Calculations with PBEsol in Quantum ESPRESSO serve to find the pressure that brings the density of LiNbO3 (R-3c) to 4.70 g/cm³, to within 0.02 g/cm³. Calculations are available only at 0, 3, 6 and 9 GPa, so the answer must be chosen from these settings.

In the first run, at 0 GPa, the value obtained is 4.64 g/cm³. The value so far is too low. Since pressure raises the density, the next run uses 3 GPa, which gives 4.73 g/cm³. With 4.70 g/cm³ lying between the results for the adjacent settings 0 GPa and 3 GPa, and neither result within the tolerance, no setting qualifies. The result for 3 GPa, 4.73 g/cm³, is the closest. Linear interpolation suggests about 2.0 GPa as the setting that would reach the target.